The question is which share of P replaced by Sb brings the density of Na3P (I4/mmm) to 3.051 g/cm³, within 0.050 g/cm³. Calculations with PBEsol in VASP answer it. The set of possible settings is limited to 0, 33.3, 66.7 and 100 %.

First setting: 33.3 %. Result: 2.414 g/cm³.

Too low. A probe at 66.7 % is needed to find the direction. It yields 2.753 g/cm³.

Fitting a straight line to the last two points puts the target at about 96 %. The run at 100 %, the nearest option, gives 3.080 g/cm³.

The value falls inside the tolerance. The search took three runs in all.